For ZnSe (zinc blende), the share of Zn replaced by Cd required for a lattice parameter a of 5.9144 Å within 0.0200 Å is located by successive PBEsol runs in VASP 6.6.1. Calculations are available only at the following settings: 0, 25, 50, 75 and 100 %.

At 0 %, the initial calculation yields 5.6380 Å. With the first result, obtained at the end of the range, lying below the target, the remaining candidates all lie on one side. 50 % follows and yields 5.8624 Å.

Proceeding in the same direction to 100 % gives 6.0904 Å. The target lies between the results at 50 % and 100 %. The intermediate setting 75 % gives 5.9750 Å. No setting meets the tolerance. The target of 5.9144 Å lies between the results for 50 % and 75 %, which are neighbouring settings, but neither result is close enough. The closest is 50 %, at 5.8624 Å. Linear interpolation between the two places the target at about 62 %.